Here we want to know what biaxial strain in its plane brings the film height of Ga2In2Se3S (single layer) to 5.194 Å, within a tolerance of 0.005 Å. Each step is a calculation with PBEsol using GPAW 26.7.0. Keep in mind that runs can only be done at the following settings: -1.5, -0.75, 0, +0.75 and +1.5 %.

At 0 %, the first run comes out at 5.169 Å.

That is too low. With only one run, we do not yet know which way to go, so a second run is made at −1.5 %. It gives 5.219 Å.

From the last two runs, a linear estimate puts the target at roughly −0.75 %. We take −0.75 %, the nearest available setting, and obtain 5.194 Å.

This result is close enough to the target of 5.194 Å, and the search stops here after three runs.